Here, 10 crystals of space group I4_1/amd that contain oxygen are candidates, and the task is to find one whose refractive index is 1.927, within 0.020. Refractive index is calculated for each in turn with r2SCAN in the unnamed plane-wave code. Values of the band gap from earlier calculations are collected below for all candidates.

```
candidate  band gap (eV)
SrCu2O2            2.121
BaCu2O2            1.576
ThSiO4             5.616
HfGeO4             5.057
HfSiO4             5.997
HfO2               5.025
SnO2               2.334
TaBO4              4.043
ZrO2               4.494
TiO2               2.528
```

Guiding the choice here is a trend from earlier results for crystals of space group I4_1/amd that contain oxygen, in which a larger band gap mostly comes with a lower refractive index.

The search begins with TiO2, which gives 2.452.

Too high. Next comes HfSiO4, whose band gap is larger at 5.997 eV, and it gives 1.925.

Here the result falls within the tolerance, identifying this crystal as the one looked for.